Calculations with HSE06@PBE (GPAW 26.7.0) were used to establish which pressure brings the band gap of Cs3AuTe (P6_3/mmc) to 0.883 eV, with a tolerance of 0.090 eV. Before these calculations, the structures had been relaxed with PBEsol. Only the settings 0, 1, 2 and 4 GPa were accessible in the calculations.

Starting at 0 GPa, the calculation yields 2.705 eV. Here the opening run sat at a limit of the range and came out too high. The search therefore turns to the remaining side, where 1 GPa gives 2.477 eV.

A further step in the same direction, to 2 GPa, gives 1.996 eV. Joining the last two runs by a straight line gives an estimate of about 4.3 GPa, and the closest setting that can be used, 4 GPa, gives 0.853 eV. Since this is within the tolerance, no further runs are needed, and the search is complete after four runs.

Below, the complete set of runs described in this section is given in the sequence in which they were made.

| pressure (GPa) | band gap (eV) |
|---|---|
| 0 | 2.705 |
| 1 | 2.477 |
| 2 | 1.996 |
| 4 | 0.853 |